Search for a target volume per atom among crystals of space group P2/m

This record addresses the following question: which of 15 crystals of space group P2/m has a volume per atom of 12.40 Å³, within 0.30 Å³? The volume per atom is calculated for one candidate at a time with PW91 in SIESTA. The mean atomic mass of each candidate is already known and is listed below.

| candidate | mean atomic mass (u) |
|---|---|
| AlInCu2O4 | 42 |
| TiTa2NbN4 | 70 |
| ReW6Mo | 173 |
| ZrTa2NbN4 | 75 |
| ReW3 | 184 |
| TiNb2N3 | 46 |
| TaW5 | 183 |
| ZrHfCN | 74 |
| Zr2TiN3 | 45 |
| Ta7W | 181 |
| Al3Cu2Ru5 | 71 |
| GaInCu2O4 | 47 |
| InCu7O4 | 52 |
| Ta2NbWO8 | 64 |
| TaNb5 | 108 |

The search draws on a tendency seen in earlier results for crystals of space group P2/m, where those with a higher mean atomic mass mostly also have a larger volume per atom.

The search starts with TaNb5, which gives 18.18 Å³. As the result exceeds the target, the next candidate should have a lower mean atomic mass. AlInCu2O4, with 42 u, yields 12.24 Å³. This value lies within the tolerance, which identifies the crystal sought. The search stops after two runs.